# Searching crystals that contain selenium for a target Fermi velocity

Which of 12 crystals that contain selenium has a Fermi velocity of 5.20 ×10⁵ m/s, to within 0.10 ×10⁵ m/s? We calculate the Fermi velocity one candidate at a time with PBEsol in CP2K.

The mean nearest-neighbour distance of each candidate is known from previous calculations and is given in the table.

```json
[
  {"candidate": "ScCoTeSe", "structure": "P3m1", "mean nearest-neighbour distance (Å)": 2.5632},
  {"candidate": "ZnSnSe2", "structure": "R-3m", "mean nearest-neighbour distance (Å)": 2.7661},
  {"candidate": "InCoTeSe", "structure": "P3m1", "mean nearest-neighbour distance (Å)": 2.6164},
  {"candidate": "NiSe", "structure": "P4_2/mmc", "mean nearest-neighbour distance (Å)": 2.3137},
  {"candidate": "Ru2AsSe", "structure": "Pmm2", "mean nearest-neighbour distance (Å)": 2.4880},
  {"candidate": "FeSe", "structure": "NiAs type", "mean nearest-neighbour distance (Å)": 2.4947},
  {"candidate": "YCoTeSe", "structure": "P3m1", "mean nearest-neighbour distance (Å)": 2.6166},
  {"candidate": "CoSe", "structure": "rock salt", "mean nearest-neighbour distance (Å)": 2.4384},
  {"candidate": "HgPbTeSe", "structure": "P4/mmm", "mean nearest-neighbour distance (Å)": 2.9849},
  {"candidate": "PdSe", "structure": "NiAs type", "mean nearest-neighbour distance (Å)": 2.6373},
  {"candidate": "ZnHgSe2", "structure": "R-3m", "mean nearest-neighbour distance (Å)": 2.7047},
  {"candidate": "FeNiSe2", "structure": "P-3m1", "mean nearest-neighbour distance (Å)": 2.4339}
]
```

The choice is guided by a trend seen in earlier results for crystals that contain selenium: a larger mean nearest-neighbour distance mostly means a higher Fermi velocity.

For CoSe, the first candidate, the Fermi velocity is 3.77 ×10⁵ m/s.

We need a higher value, so we choose InCoTeSe with its larger mean nearest-neighbour distance of 2.6164 Å. It gives 4.23 ×10⁵ m/s.

That falls short. A crystal with a larger mean nearest-neighbour distance is next, namely ZnHgSe2 at 2.7047 Å, giving 5.16 ×10⁵ m/s.

This crystal is the one we were looking for.